We want the biaxial strain in the (001) plane at which the density of SnPbTeSe (P4/mmm) reaches 6.69 g/cm³, within 0.02 g/cm³, and we find it with PBE calculations in GPAW. We can only run calculations at 0, +1.2, +2.4 and +3.6 %, so those are the settings we have to work with.

We start at 0 % and get 6.98 g/cm³. Right now we are too high. Here the physics helps: stretching a crystal usually lowers its density. That points us to +1.2 %, which gives 6.83 g/cm³. The linear estimate from the last two runs puts the target at about +2.3 %. So we go to +2.4 %, the nearest setting we have, which gives 6.68 g/cm³. We are within the tolerance now, so we can stop. In total it takes three runs.